Of 11 crystals of two elements, the one whose band gap equals 1.0 eV to within 0.2 eV is to be identified. Calculations are done singly, with HSE06 using VASP 6.6.1. Prior to these calculations, all structures had been relaxed using PBEsol.

The following table gives the known mean atomic mass of each candidate.

```
candidate          mean atomic mass (u)
CdF2 (fluorite)                      50
GaN (rock salt)                      42
SiO2 (Cmcm)                          20
HgSe (rock salt)                    140
Ga2O3 (R-3c)                         37
HfSe (NiAs type)                    129
NiCl3 (R-3c)                         41
Sc2O3 (C2/m)                         28
PtO (P4_2/mmc)                      106
LiI (zinc blende)                    67
RhBi2 (P2_1/c)                      174
```

For crystals of two elements, previous results indicate that the band gap is mostly smaller when the mean atomic mass is higher. This is used to order the candidates.

The first calculation, for SiO2, yielded 7.2 eV. As the value is too high, the search moved to a higher mean atomic mass, choosing HgSe (140 u). The calculation gave 0.0 eV. The straight line through the two latest results met the target at a mean atomic mass of about 123 u, and HfSe, at 129 u, was the nearest candidate left. It gave 0.0 eV. The value lies below the target. The next calculation was for PtO, which has a lower mean atomic mass (106 u), and the result was 1.0 eV. The result matches the target of 1.0 eV, so this is the crystal that was looked for. The search took four runs.